# On the choice of strain along [001] under uniaxial stress that gives Mn2Ag3Pd3 (I4mm) a desired uniaxial stress

This section follows a search for the strain along [001] under uniaxial stress that gives Mn2Ag3Pd3 (I4mm) a uniaxial stress of -1.2 GPa, within 0.1 GPa, the uniaxial stress being calculated with PBE in Quantum ESPRESSO. It should be kept in mind that the available settings are restricted to -1.5, -0.75, +0.75 and +1.5 %, and no calculation can be performed between or beyond them.

Starting at +0.75 %, one obtains 0.6 GPa. It is known that more stretching needs more tensile stress. With the current value too high, this fixes the side on which the search must continue, and the run with -0.75 % returned -0.6 GPa.

Taking the last two results as lying on a straight line gives an estimate of about -1.50 % for the target. The closest setting available is -1.5 %, where the calculation gives -1.2 GPa. With this value inside the tolerance, the search comes to an end.

The table below summarises the full sequence of runs just described, from the first to the last.

```
strain (%)  uniaxial stress (GPa)
0.75                          0.6
-0.75                        -0.6
-1.5                         -1.2
```